## Selecting from films with (110) faces by ionisation energy

The target is an ionisation energy of 5.2 eV, with a tolerance of 0.1 eV, among 9 films with (110) faces. Each candidate is calculated in turn with LDA in SIESTA. For the crystal structures, a prior relaxation with PBEsol was used. Listed below is the band gap of the candidates, as found in earlier calculations.

```
candidate,crystal structure,film,band gap (eV)
TaNO(110),C2/m,3.7 Å,2.204
NaPN2(110),I-42d,8.8 Å,2.852
MgV2O6(110),C2/m,6.5 Å,2.491
In2AsP(110),I-42d,8.4 Å,1.133
RbAuO(110),I4/mmm,20.9 Å,1.472
SiGeO4(110),C222_1,15.0 Å,4.123
CsKSiF6(110),F-43m,9.1 Å,6.824
ZrHfO4(110),I4_1/a,5.4 Å,2.814
InSb(110),zinc blende,11.5 Å,0.597
```

The choice of candidates follows a pattern seen in earlier results for films with (110) faces: a larger band gap mostly comes with a higher ionisation energy.

The first candidate is TaNO(110), and its ionisation energy comes out as 6.5 eV. That is too high, so a crystal with a smaller band gap comes next: InSb(110), with 0.597 eV. It gives 4.6 eV. A straight line through the last two results puts the target at a band gap of about 1.104 eV. Of the remaining candidates, In2AsP(110) comes nearest (1.133 eV), and it gives 5.2 eV. This crystal is the one that was looked for, found after three runs.